Calculations with r2SCAN in VASP are used to answer one question: at which biaxial strain in the (100) plane does NaTi2BiO6 (C2/m) reach a strain normal to the plane of 0.8 %, within 0.2 %? Not every setting can be computed. The runs are limited to -2, -1, +1 and +2 %.

At -2 %, the starting point, the value comes out as 1.7 %.

Here the result is too high. Since a crystal that is stretched in a plane usually gets thinner across it, we can tell where to look rather than guess. The next run uses +1 %, and it yields -0.8 %.

Following the straight line through the last two runs leads to about -0.9 %. So the next run is at -1 %, which yields 0.9 %.

That is close enough to 0.8 %, and we can stop here.